# A search of point defects in crystals that contain indium for a prescribed defect formation energy

The aim is to identify, among 11 point defects in crystals that contain indium, a crystal with a defect formation energy within 0.1 eV of 8.6 eV. The defect formation energy is obtained with PBEsol in Quantum ESPRESSO 7.5 for a single candidate at a time. The table below gives, for each candidate, the outward shift of the neighbours obtained in earlier calculations.

```
candidate    crystal structure                                                     defect  mean outward shift of neighbours (Å)
Al2InPN2                  P3m1                                P vacancy, cell of 23 atoms                                 -0.13
Al2GaInO6                   R3                        Ga-on-In antisite, cell of 40 atoms                                 -0.10
InAg3                    P-3m1                               In vacancy, cell of 35 atoms                                 -0.06
AlGaIn2N4                   Pm                        In-on-Ga antisite, cell of 32 atoms                                  0.16
InAlN2                    R-3m                        Al-on-In antisite, cell of 28 atoms                                 -0.13
InGaZnO4                   R3m                               Ga vacancy, cell of 27 atoms                                  0.17
Al3In3Sb4P2               P3m1          Al-on-In antisite (site 1 of 3), cell of 36 atoms                                 -0.14
GaInCu2O4                P-3m1                               Cu vacancy, cell of 31 atoms                                  0.06
Sc3AlIn3N7                  Cm  N vacancy (next to 2 Al, 3 In and 1 Sc), cell of 27 atoms                                  0.03
GaInN2                    P3m1        N vacancy (next to 3 Ga and 1 In), cell of 35 atoms                                  0.02
Al3InAs3P                 Amm2          P-on-Al antisite (next to 4 As), cell of 32 atoms                                  0.05
```

The choice follows a trend seen in earlier results for point defects in crystals that contain indium, in which a larger outward shift of the neighbours mostly goes with a higher defect formation energy.

1. The search begins with the Ga-on-In antisite in Al2GaInO6. Its defect formation energy is calculated to be -0.7 eV.
2. A larger outward shift of the neighbours is called for, as the last value was too low. For the Ga vacancy in InGaZnO4, with an outward shift of the neighbours of 0.17 Å, the calculation gives 8.6 eV.

This crystal is the one sought, and the search concludes after two runs.